### Biaxial strain in the (001) plane needed for the target volume per atom of In2AsP (Pm)

At which biaxial strain in the (001) plane does the volume per atom of In2AsP (Pm) come to 27.634 Å³, within 0.050 Å³? We answer this with PET-MAD-S 1.6 calculations in UPET. The available settings are limited to 0, +0.8, +1.6 and +2.4 %.

We start at 0 % and obtain 27.028 Å³. The value so far is too low. Since stretching a crystal usually gives it more volume, the next run used +0.8 %, which gave 27.340 Å³. A linear estimate from the last two runs puts the target near +1.55 %. We run at +1.6 %, the closest available setting, and get 27.637 Å³. This meets the target: +1.6 %, with 27.637 Å³, after three runs.

All runs described above, in the order made:

```
strain (%)  volume per atom (Å³)
0                         27.028
0.8                       27.340
1.6                       27.637
```